# Biaxial strain in the (010) plane needed for a given density in ZnCdO2 (Pmc2_1)

Target: a density of 6.173 g/cm³ ± 0.005 g/cm³ for ZnCdO2 (Pmc2_1). Setting varied: biaxial strain in the (010) plane. Method: PBEsol, run in VASP 6.6.1. Only the settings 0, +0.75, +1.5 and +2.25 % are available for runs.

First run: 0 %, giving 6.267 g/cm³. +0.75 % is chosen next, because the value is too high and stretching a crystal usually lowers its density. It gives 6.234 g/cm³. A straight line through the last two runs reaches the target at about +2.14 %. The nearest available setting is +2.25 %, which gives 6.173 g/cm³. This lies within the tolerance of the target, so no further run is needed. Total: three runs.